The task is to find the biaxial strain in the (001) plane at which the in-plane stress of Ga2InSbN2 (Imm2) reaches 1.44 GPa, within 0.30 GPa. PBEsol calculations in VASP 6.6.1 provide the answer. The available runs cover -2, -1, +1 and +2 % and no settings in between.

Starting at +2 %, the result is 2.73 GPa. The current result is too high, and more stretching needs more tensile stress. The search therefore tries +1 % next and obtains 1.43 GPa. That result meets the tolerance, and the search ends after two runs. Interpolating between the runs, exactly 1.44 GPa would occur at about +1.01 %.